### Finding the biaxial strain in the (001) plane that gives KTaO3 (cubic perovskite) a target maximum zone-centre phonon frequency without LO shift

The task is to find the biaxial strain in the (001) plane at which KTaO3 (cubic perovskite) has a maximum zone-centre phonon frequency without LO shift of 603.3 cm⁻¹, to within 6.0 cm⁻¹. The maximum zone-centre phonon frequency without LO shift is calculated with r2SCAN in VASP 6.6.1. Keep in mind that the crystal can be computed at -3, -2, -1 and 0 % only.

We start at 0 %. The result is 520.1 cm⁻¹. Next comes -1 %, which gives 557.1 cm⁻¹. It is chosen because the first run, made at the extreme setting, gave a value that was too low, so only settings on the opposite side are left to try. The linear estimate from the last two runs is about -2.2 %. The closest setting we can use is -2 %, and there the result is 601.7 cm⁻¹. This is within the tolerance of the target, so the search ends here.